Task: find the biaxial strain in the (0001) plane at which GaSe (R3m) has an effective hole mass of 0.291 mₑ (tolerance 0.005 mₑ). Method: r2SCAN+D3(BJ), in VASP 6.6.1. Only the settings -2, -1, 0, +1 and +2 % are available for calculation.

At 0 %, the first run gives 0.314 mₑ. Above the target, with no direction known from a single run. Run 2, at −2 %: 0.349 mₑ. The last two runs, joined by a straight line, put the target near +1.3 %. Run at +1 %, the closest available: 0.290 mₑ. The result lies within the tolerance around the target 0.291 mₑ. The search stops after three runs.

Table of runs, in the order performed:

```
strain (%)  hole mass (mₑ)
0                    0.314
−2                   0.349
1                    0.290
```